## Search over strain along [001] under uniaxial stress for a chosen minimum direct gap of MgO (P4_2/mnm)

I want the strain along [001] under uniaxial stress that brings the minimum direct gap of MgO (P4_2/mnm) to 3.46 eV, within 0.01 eV, and I find it through PBEsol calculations in Quantum ESPRESSO. Only the following settings can be used for a run: -2, -1, 0, +1 and +2 %.

The run at 0 % comes first and gives 3.41 eV. The value is below the target. With a single run I cannot tell which direction raises it, so I try +2 % next and get 3.35 eV. From the last two runs, a linear estimate gives roughly −1.7 %. I use −2 %, as close as the settings allow, and get 3.46 eV. The search is complete after three runs, as the result falls within the tolerance.